## The volume per atom of KMgF3 (cubic perovskite) as a function of strain along [110] under uniaxial stress

This exercise finds the strain along [110] under uniaxial stress giving KMgF3 (cubic perovskite) a volume per atom of 12.74 Å³, within 0.02 Å³. All runs are PBEsol calculations in VASP. The choice of settings is limited to -1.5, 0, +1.5 and +3 %.

The search begins at 0 %, with a result of 12.65 Å³.

So far the result is too low. We know that stretching a crystal usually gives it more volume. This points to +1.5 % as the next setting, which gives 12.75 Å³. This falls within the tolerance. The search is complete after two runs.